Finding a crystal with a given band gap among crystals that contain aluminium

I wanted to find which of 17 crystals that contain aluminium has a band gap of 1.32 eV, within 0.10 eV, calculating the band gap for one candidate at a time with HSE06@PBE in GPAW 26.7.0. I took the structures from an earlier relaxation at the PBE level. Known mean atomic mass of the candidates:

```
candidate             mean atomic mass (u)
AlInO3 (Cm)                          37.96
Al2Se3 (C2/m)                        58.18
Al4Ga3As6P (Cm)                      56.97
Al2AsP (R3m)                         39.96
AlGa3O6 (R-3)                        33.21
GaAlN2 (P4/mmm)                      31.18
Al7Sb4P3 (C2)                        54.92
LuAlO3 (P6_3/mmc)                    49.99
Al2GaInN4 (Pmm2)                     36.82
Y2AlIn2N5 (Imm2)                     50.45
Al5GaN6 (R32)                        24.06
LaAlO3 (I4/mcm)                      42.78
Al2In2AsP3 (Cmm2)                    56.43
AlH3Se3 (P2_12_12_1)                 38.13
Al4Sb3P (P-43m)                      63.02
AlIn2N3 (P-3m1)                      49.77
Al7InAs3P5 (Cm)                      42.71
```

For crystals that contain aluminium, earlier results show that a higher mean atomic mass mostly goes with a smaller band gap, and I choose the next candidate on that basis. I started with AlH3Se3 and obtained 2.44 eV. To bring the value down, I picked AlIn2N3, with a higher mean atomic mass (49.77 u), and got 1.86 eV. A straight line through the last two results puts the target at a mean atomic mass of about 60.61 u. Of the remaining candidates, Al4Sb3P comes nearest (63.02 u), and it gave 1.38 eV. With this result inside the tolerance, I have found the crystal, after three runs.